**Looking through crystals of two elements for a target maximum zone-centre phonon frequency without LO shift**

The question was which of 12 crystals of two elements comes to a maximum zone-centre phonon frequency without LO shift of 780.1 cm⁻¹, within 30.0 cm⁻¹. I calculated the maximum zone-centre phonon frequency without LO shift one candidate at a time with PET-MAD-S 1.6 in UPET.

Earlier calculations give the volume per atom for every candidate, and I have collected these in the following table.

| candidate | structure | volume per atom (Å³) |
|---|---|---|
| Si11Ge | Cm | 20.36 |
| RuN | zinc blende | 11.62 |
| TeO2 | P4_32_12 | 14.99 |
| GaSn | I-4m2 | 23.03 |
| Si7Sn9 | Pm | 28.20 |
| Pb4P | I4/mmm | 28.93 |
| TiO2 | Pbcn | 10.22 |
| Ta5Nb | P2/m | 18.18 |
| ZnS | P6_422 | 17.74 |
| Ta7Ir | Pm-3 | 17.46 |
| GaCu | P4/mmm | 13.40 |
| ReW2 | Fmmm | 15.51 |

Among crystals of two elements, a larger volume per atom has mostly gone with a lower maximum zone-centre phonon frequency without LO shift in earlier results, which helped decide which candidate to try. For ZnS, the first one I calculated, the result was 337.3 cm⁻¹. Being too low, the result pointed to a crystal with a smaller volume per atom. That was TiO2, at 10.22 Å³, with a result of 797.7 cm⁻¹. This is therefore the crystal the search was meant to find, reached after two runs.